At which thickness of a film with (10-10) faces does the band gap of ZnS (P6_3mc) reach 1.81 eV, within 0.01 eV? This is answered by calculations with PBE in CP2K. Runs can be carried out at 6.7, 10, 13.3 and 16.7 Å, and at no other setting.

The search starts at 13.3 Å. The result there is 1.84 eV. The target is lower than this. A second run, at 10 Å, is needed to see in which direction to proceed, and it gives 1.91 eV. The step was in the wrong direction. We go to the other side, to 16.7 Å, and obtain 1.81 eV. The result lies within the tolerance of the target value, and the search stops after three runs.

The table that follows summarizes every run above, ordered as performed.

```
thickness (Å)  band gap (eV)
13.3                    1.84
10                      1.91
16.7                    1.81
```